Here, 10 crystals that contain mercury are candidates, and the task is to find one whose band gap is 1.0 eV, within 0.1 eV. Band gap is calculated for each in turn with PBE+D3 in CP2K. Relaxation of the structures had been done with PBEsol in advance. Below, the known mean atomic mass is given for each candidate.

| candidate | structure | mean atomic mass (u) |
|---|---|---|
| Sr2Ga2HgO6 | R-3m | 55.6 |
| Cd4HgS5 | P6_3mc | 81.1 |
| Hg2SeS | P3m1 | 128.1 |
| AlInHgSe4 | I-4 | 94.0 |
| Hg2P3Cl | C2/c | 88.3 |
| Al3InHg2Se8 | C2 | 87.8 |
| ZnCdHgTe3 | P1 | 126.9 |
| Zn2Cd3HgTe6 | P1 | 119.5 |
| ZnHgSeS | R3m | 94.3 |
| HgAl2Se4 | I-4 | 81.5 |

In earlier results for crystals that contain mercury, crystals with a higher mean atomic mass mostly show a smaller band gap, and the candidates are chosen accordingly.

Starting with Al3InHg2Se8, the band gap comes out as 1.3 eV.

Too high. Next comes ZnHgSeS, whose mean atomic mass is higher at 94.3 u, and it gives 0.3 eV.

From a linear estimate through the last two results, the target lies near a mean atomic mass of 89.8 u. The closest remaining candidate is Hg2P3Cl, at 88.3 u, giving 1.1 eV.

That value lies within the tolerance, and the search among crystals ends here after three runs.